I want the share of Mo replaced by Cr at which the volume per atom of FeCoMo4B4 (P4/m) reaches 9.7 Å³, within 0.1 Å³. I calculate it with SevenNet-l3i5 in SevenNet. I have no settings other than 0, 25, 50, 75 and 100 % to work with.

The first run, at 75 %, gives 9.3 Å³. The result is too low. With only one point I do not know which way to move, so I run 100 %: 8.9 Å³. A linear estimate gives about 50 %. I take 50 %, the nearest setting, and get 9.7 Å³. This result is within the tolerance, so no further runs are needed.